## Locating a target shear modulus among crystals of space group Pm-3n that contain molybdenum

Calculations with PET-OMat-S in UPET are made for one candidate at a time, to find which of 8 crystals of space group Pm-3n that contain molybdenum has a shear modulus of 42.1 GPa within 2.0 GPa.

For each candidate, the formation energy from earlier calculations is shown in the table.

```
candidate  formation energy (eV/atom)
CoMo3                           0.060
PtMo3                          -0.127
TiMo3                           0.006
MoGe3                           0.251
Mo3Si                          -0.329
Mo3Ge                          -0.160
AlMo3                          -0.208
AgMo3                           0.412
```

Among crystals of space group Pm-3n that contain molybdenum, a lower shear modulus is mostly seen where the formation energy is higher, according to earlier results. This guides the selection.

A shear modulus of 60.5 GPa is obtained for the first candidate, MoGe3. This is too high, so a crystal with a higher formation energy is taken next: AgMo3, with 0.412 eV/atom. It gives 41.7 GPa. With this result, the search is concluded. This crystal meets the target.